Which of 15 crystals with the rutile structure has a density of 4.74 g/cm³, within 0.20 g/cm³? The density is calculated with PET-OMat-S+D3(BJ) in UPET 0.3.1 for one candidate at a time.

The table below lists the mean atomic mass, already known, for each candidate.

| candidate | mean atomic mass (u) |
|---|---|
| SiSe2 | 62 |
| Li2S | 15 |
| Na2S | 26 |
| SnO2 | 50 |
| HfO2 | 70 |
| ZnF2 | 34 |
| HfSe2 | 112 |
| TiO2 | 27 |
| SI2 | 95 |
| HgF2 | 80 |
| SeI2 | 111 |
| GeO2 | 35 |
| SiS2 | 31 |
| SiO2 | 20 |
| SnSe2 | 92 |

Earlier results for crystals with the rutile structure show that those with a higher mean atomic mass mostly have a higher density, which guides the choice among these candidates.

1. For Li2S, the first candidate, the result is 1.50 g/cm³.
2. The value falls short, so the choice falls on a higher mean atomic mass: HfO2 (70 u) yields 9.30 g/cm³.
3. Taking a straight line through the last two results, a mean atomic mass of about 38 u should meet the target. This makes GeO2, at 35 u, the next choice, and it gives 6.04 g/cm³.
4. Linear estimation from the last two results suggests a mean atomic mass of about 21 u. Nearest among those left is SiO2, with 20 u, which gives 4.21 g/cm³.
5. By a linear estimate from the last two results, the target corresponds to a mean atomic mass of about 24 u. The closest remaining candidate, Na2S at 26 u, gives 1.62 g/cm³.
6. Contrary to the rule of thumb, Na2S moved the result away from the target. The mean atomic mass therefore does not decide everything, and the search continues. Next, because the value is too low, comes ZnF2, whose mean atomic mass of 34 u is higher. Its result is 4.77 g/cm³.

Since this is within the tolerance of the target value, this crystal is the one that was looked for, found after six runs.